# Selection from crystals that contain sulfur on the basis of effective electron mass

The task is to find which of 12 crystals that contain sulfur has an effective electron mass of 0.38 mₑ, to within 0.01 mₑ. The effective electron mass is calculated for one candidate at a time with optB88-vdW in CP2K. All structures were first relaxed at the r2SCAN+D3(BJ) level.

Values of band gap from earlier calculations are available for all candidates and are given here.

| candidate | band gap (eV) |
|---|---|
| Sb2S2O (C2/m) | 1.183 |
| HfS2 (CdI2 type) | 1.120 |
| Zr2HfS6 (P-3m1) | 0.904 |
| W2TeSe2S (Cm) | 0.831 |
| W3MoTe2S6 (Pm) | 0.661 |
| VReMo2S8 (Imm2) | 0.555 |
| HfSn2SeS5 (P3m1) | 0.726 |
| W3Se2S4 (Cm) | 0.989 |
| HfSnS4 (P-3m1) | 1.079 |
| Zr2PtSnS8 (C2/m) | 0.696 |
| WMo3Se2S6 (Imm2) | 0.693 |
| ZrHfSn2S8 (Pm) | 0.970 |

Past results for crystals that contain sulfur suggest that a larger band gap mostly means a smaller effective electron mass, and this is used to guide the search.

The first candidate is Zr2PtSnS8, with an effective electron mass of 0.59 mₑ.

The value exceeds the target. We therefore moved to HfSnS4, whose band gap is larger at 1.079 eV, and obtained 0.46 mₑ.

Being too high, this points towards a larger band gap. The candidate Sb2S2O, with a band gap of 1.183 eV, gives 0.38 mₑ.

This crystal fits the target, and the search stops here.